Target mean nearest-neighbour distance for Hg2GeSe4 (I-4): scan of share of Hg replaced by Mg

At which share of Hg replaced by Mg does the mean nearest-neighbour distance of Hg2GeSe4 (I-4) reach 2.492 Å within 0.002 Å? Determined by calculations with PBE in VASP. Of all settings, only 0, 25, 50, 75 and 100 % can be used for runs.

The first run, at 50 %, gives 2.483 Å. Too low. One run does not show which way to go, so a second run at 75 %: 2.473 Å. By a straight line through the last two runs, the target lies at about 28 %. Run at 25 %, the nearest available: 2.492 Å. The search is complete after three runs, as this result lies within tolerance.